The target is a lattice parameter c of 5.72 Å for In2AsP (Pmn2_1), within 0.02 Å, and the setting to find is the share of In replaced by Al. The runs used PBE in GPAW 26.7.0. Settings other than 0, 25, 50, 75 and 100 % cannot be run.

At 50 %, the first run gives 5.83 Å. That is too high, and one run does not show which way to go, so the second run is at 75 %. It gives 5.73 Å. This lies within the tolerance of the target, which ends the search.